At what biaxial strain in the (0001) plane does the density of Zn4SeS3 (P3m1) come to 4.434 g/cm³, within 0.010 g/cm³? This is settled by calculations with PET-OMat-S in UPET. Runs could be performed at -2, -1, 0, +1 and +2 % and at no other settings.

At 0 %, the first run yields 4.310 g/cm³.

Since stretching a crystal usually lowers its density and the present value is too low, -1 % is the natural next setting. It yields 4.372 g/cm³.

Drawn through the last two runs, a straight line meets the target at about -2.0 %. The next run is at -2 %, the nearest setting, and gives 4.435 g/cm³.

This is close enough to the target, and three runs suffice.